This search concerns BeS (zinc blende) and its transverse strain. The target is 0.47 %, with a tolerance of 0.04 %. The setting to vary is the strain along [001] under uniaxial stress, and the runs use PBEsol in VASP 6.6.1. The available settings are limited to -1.5, -0.75, +0.75 and +1.5 %.

A first calculation at +1.5 % yields -0.42 %. At this point the value is too low. The relevant fact is that a crystal that is stretched in one direction usually shrinks across it. This points to +0.75 % as the next setting. The run gives -0.21 %. A straight line through the last two runs reaches the target at about -1.68 %. The nearest available setting is -1.5 %. It gives 0.45 %. This value is close enough to 0.47 %. The search ends after three runs.

The following table collects every run described so far. The rows follow the order of the calculations.

```json
[
  {"strain (%)": 1.5, "transverse strain (%)": -0.42},
  {"strain (%)": 0.75, "transverse strain (%)": -0.21},
  {"strain (%)": -1.5, "transverse strain (%)": 0.45}
]
```